## Setting the lattice parameter a of LiNbO3 (R-3c) by varying the pressure

The lattice parameter a of LiNbO3 (R-3c) depends on the pressure. Runs with PBEsol in VASP are used to find where it comes to 5.151 Å, within 0.003 Å. Runs can only be done at 0, 1.5, 3, 4.5 and 6 GPa. Nothing in between is available.

Starting at 1.5 GPa, the calculation returns 5.167 Å. So far the result is too high. It is known that pressure usually shortens the lattice parameters. This points to 3 GPa as the next setting, and it gives 5.151 Å. This meets the tolerance, which ends the search after two runs.